Which of 11 films with (110) faces that contain copper has a surface energy of 1.318 J/m², within 0.010 J/m²? To answer this, the surface energy is calculated for one candidate at a time with MEAM in LAMMPS.

Previous calculations give the mean nearest-neighbour distance for each of the candidates. These values are set out in the table that follows.

```
candidate    crystal structure    film  mean nearest-neighbour distance (Å)
NiCu5(110)                C2/m   9.8 Å                                 2.50
NiCu(110)            CsCl type   6.0 Å                                 2.44
Ni2Cu3(110)             I4/mmm   7.0 Å                                 2.47
CoCu3(110)              P4/mmm   7.0 Å                                 2.48
Cu(110)                    fcc  14.2 Å                                 2.51
CuPt3(110)                Pmmm   6.8 Å                                 2.69
NiCu3(110)                Pmmm   8.3 Å                                 2.49
Cu2Pt(110)                Immm  10.9 Å                                 2.57
CoCu2(110)              I4/mmm   5.2 Å                                 2.50
CuPt(110)               P4/mmm   5.9 Å                                 2.62
CuPd(110)            CsCl type   6.3 Å                                 2.51
```

For films with (110) faces that contain copper, previous results indicate that the mean nearest-neighbour distance and the surface energy tend to rise together, a larger mean nearest-neighbour distance mostly accompanying a higher surface energy. The next candidate is chosen with this in mind.

Beginning with CoCu3(110), the result is 1.515 J/m².

The result is above the target, which points to a crystal with a smaller mean nearest-neighbour distance. NiCu(110), whose mean nearest-neighbour distance is 2.44 Å, gives 1.322 J/m².

The crystal sought has therefore been found, after two runs.